Step by step: setting the mean nearest-neighbour distance of Ba3Ti2TaO9 (P4/mmm) with the pressure

Our goal is a mean nearest-neighbour distance of 2.145 Å for Ba3Ti2TaO9 (P4/mmm), within 0.001 Å, and the setting we can change is the pressure. We find it by running SevenNet-0 calculations in SevenNet. The settings available to us are limited to 0, 3, 6 and 9 GPa, so the search has to stay within these values.

To start, we run the calculation at 0 GPa. It gives 2.172 Å.

At this point the result is too high. Here a basic fact helps us: pressure usually brings the atoms closer together. Following it, we choose 6 GPa for the next run and obtain 2.155 Å.

The last two runs define a straight line, and that line reaches the target near 9.5 GPa. The closest setting on offer is 9 GPa. It gives 2.145 Å.

We have reached 2.145 Å within the tolerance, and the search ends here.

Here is a summary of each run in this example, in the same order as they were carried out.

| pressure (GPa) | mean nearest-neighbour distance (Å) |
|---|---|
| 0 | 2.172 |
| 6 | 2.155 |
| 9 | 2.145 |